In this exercise, the minimum direct gap of 10 crystals of space group C2 is calculated one candidate at a time, using PBE in SIESTA, until one comes within 0.200 eV of 3.292 eV. From previous calculations we already know the formation energy of each candidate. These values are collected in the following table.

| candidate | formation energy (eV/atom) |
|---|---|
| Cu4SiCS6 | -0.14 |
| Al2GaIn2N5 | -0.70 |
| LuInSi2O7 | -2.71 |
| Ge2SnO6 | -1.36 |
| Al2GaIn2As5 | -0.38 |
| Al2GaIn2P5 | -0.43 |
| Al2GaIn2Sb5 | -0.16 |
| Sc4N3F3 | -2.63 |
| YScSi2O7 | -3.18 |
| ScAlSi2O7 | -2.96 |

For crystals of space group C2, previous calculations suggest that as the formation energy rises, the minimum direct gap tends to fall. We choose the next candidate on that basis.

We start with Sc4N3F3. Its minimum direct gap is calculated to be 2.209 eV. The value lies below the target, and the next choice is therefore YScSi2O7, with a lower formation energy of -3.18 eV/atom. Its result is 4.768 eV. From a straight line through the two most recent results, we need a formation energy of about -2.86 eV/atom. ScAlSi2O7, with -2.96 eV/atom, is the closest of the remaining candidates and gives 4.560 eV. This is too high, so the next candidate should have a higher formation energy: LuInSi2O7, with -2.71 eV/atom. It gives 3.279 eV. The target of 3.292 eV is met within the tolerance, so this is the crystal we wanted.